# Which pressure brings AlAs (zinc blende) to the wanted minimum direct gap

At which pressure does AlAs (zinc blende) reach a minimum direct gap of 3.093 eV, within 0.020 eV? I worked this out with G0W0@PBEsol calculations in VASP. These calculations start from structures that had already been relaxed with PBEsol. Only 0, 1, 2 and 3 GPa are available as settings for these runs.

The first run, at 0 GPa, gave 2.901 eV.

Because the starting run was at the edge of the settings and fell short, the candidates narrowed to one side. Running 2 GPa gave 3.132 eV.

With the target between the values at 0 GPa and 2 GPa, the next setting was 1 GPa, which gave 3.021 eV.

Neither of the adjacent settings 1 GPa and 2 GPa gets within the tolerance, although 3.093 eV lies between what they give. The best of them is 2 GPa, with 3.132 eV. By linear interpolation the target would be reached at about 1.6 GPa, which is not one of the available settings.

All of the runs above are collected here in the order I ran them.

| pressure (GPa) | minimum direct gap (eV) |
|---|---|
| 0 | 2.901 |
| 2 | 3.132 |
| 1 | 3.021 |